Calculations with PBE, run in VASP, are used to find the biaxial strain in the (001) plane at which Na2HgO2 (I4/mmm) has a volume per atom of 16.923 Å³ to within 0.030 Å³. The available settings are limited to 0, +0.8, +1.6 and +2.4 %.

A first run at 0 % yields 16.240 Å³.
With the result too low and given that stretching a crystal usually gives it more volume, the search moves to +1.6 %: 16.697 Å³.
Drawing a straight line through the last two results gives about +2.39 %, so the next run is at +2.4 %, the nearest setting. It gives 16.929 Å³.
That meets the target of 16.923 Å³ within the tolerance, and the search stops after three runs.